The target is a mean nearest-neighbour distance of 2.6290 Å for Sb2S3 (single layer), with a tolerance of 0.0070 Å. The setting varied is the share of Sb replaced by Bi. Each run uses PBE in the unnamed code. Calculations are available only at 0, 25, 50, 75 and 100 %.

The search starts at 50 %. The result is 2.5805 Å.

This value is too low. One run does not show which way to go. A second run is therefore made at 25 %. It gives 2.5522 Å.

By a straight line through the last two results, the target lies at about 93 %. Of the available settings, 100 % is nearest. It yields 2.6500 Å.

The last two runs define a straight line. It meets the target at about 84 %. The next run is at 75 %, the nearest available setting, and gives 2.6168 Å.

No setting meets the tolerance. The target of 2.6290 Å falls between the results for 75 % and 100 %. These two settings are neighbours. 75 % comes closest, at 2.6168 Å. Linear interpolation puts the target at about 84 %.